I searched 12 crystals of two elements for one with a minimum direct gap of 1.5 eV, allowing 0.2 eV either way. The minimum direct gap of each candidate came from a separate HSE06 calculation in VASP. Here is the mean nearest-neighbour distance of each candidate, taken from earlier calculations:

```
candidate,structure,mean nearest-neighbour distance (Å)
FeSi,P2_13,2.2398
MgS,P4_2/mnm,2.4304
SiC,P6_3mc,1.8801
BP,zinc blende,1.9566
In2S3,Cc,2.4548
BaS2,Immm,2.4599
ZrO2,P2_1/c,2.0831
CdTe,wurtzite,2.8408
SiN2,Pa-3,1.5981
CaS2,Immm,2.3694
Zn3P2,P4_2/nmc,2.3627
WO3,ReO3 type,1.8949
```

Earlier results for crystals of two elements show that those with a larger mean nearest-neighbour distance mostly have a smaller minimum direct gap. That gives a sensible way to choose which candidate to try. For the first run I took WO3, and the result is 2.8 eV. This is more than the target, which points toward a larger mean nearest-neighbour distance. ZrO2, with 2.0831 Å, gives 5.4 eV. The result for ZrO2 moved away from the target, against the rule of thumb, so the mean nearest-neighbour distance is not all that counts. The search goes on. We are above the target. Next is CdTe, with a larger mean nearest-neighbour distance of 2.8408 Å. Its result is 1.5 eV. This crystal is the answer, since its result is within the tolerance of the target.